## Selecting a crystal with a target density of states near the Fermi level from crystals of space group Imm2

The aim is to identify, among 11 crystals of space group Imm2, one with a density of states near the Fermi level of 0.168 states/eV per atom within 0.040 states/eV per atom, and to this end the candidates are calculated one at a time with r2SCAN+rVV10 in VASP 6.6.1. The geometries were not relaxed anew here, but taken from an earlier relaxation with PBEsol.

The mean atomic mass of each candidate is already known and is listed in the table below.

| candidate | mean atomic mass (u) |
|---|---|
| TiRuMo2N2 | 61.5 |
| Cd2SnTeSe2 | 104.8 |
| Si3GeSn2 | 65.7 |
| MgCd2Sn2S5 | 64.7 |
| TiNbMo2 | 83.2 |
| CoNi2Pt2 | 113.3 |
| In3SbN2 | 82.4 |
| Cu4Au3 | 120.7 |
| TaNbN2 | 75.5 |
| FeNi2Pt2 | 112.7 |
| Ni2PdPt2 | 122.8 |

For crystals of space group Imm2, earlier results indicate that a higher mean atomic mass mostly comes with a higher density of states near the Fermi level. This relation is used to direct the search. The first candidate is Si3GeSn2, and its density of states near the Fermi level is calculated to be 0.037 states/eV per atom. Because the value is below the target, TaNbN2 is tried next, since its mean atomic mass of 75.5 u is higher. It returns 0.045 states/eV per atom. With the value too low, the next choice is TiNbMo2, which has a higher mean atomic mass of 83.2 u and gives 0.802 states/eV per atom. A straight line through the last two results puts the target at a mean atomic mass of about 76.8 u. Among the remaining candidates, In3SbN2 comes nearest, with 82.4 u, and it gives 0.182 states/eV per atom. This is accordingly the crystal that the search set out to find.